The question for CuAuSn2 (P-3m1) is at which biaxial strain in the (10-10) plane its volume per atom reaches 20.56 Å³, within 0.02 Å³. We answer it with PBEsol calculations in SIESTA 5.4.2. The settings available for runs are -2.4, -1.6, -0.8 and 0 %, and only those.

At -2.4 %, the first result is 20.28 Å³.
So far the result is too low. We know that stretching a crystal usually gives it more volume, so that points to -1.6 % as the next setting. It gives 20.39 Å³.
From the last two runs, a linear estimate lands at about -0.36 %. The closest setting we can use is 0 %. Result: 20.59 Å³.
With the target somewhere between -1.6 % and 0 %, we pick -0.8 % from that range. It comes out at 20.50 Å³.
Bottom line: no available setting meets the tolerance. The results for neighbours -0.8 % and 0 % sit on either side of 20.56 Å³. The nearer one is 0 %, at 20.59 Å³, and a straight-line fit between the two reaches the target at about -0.27 %.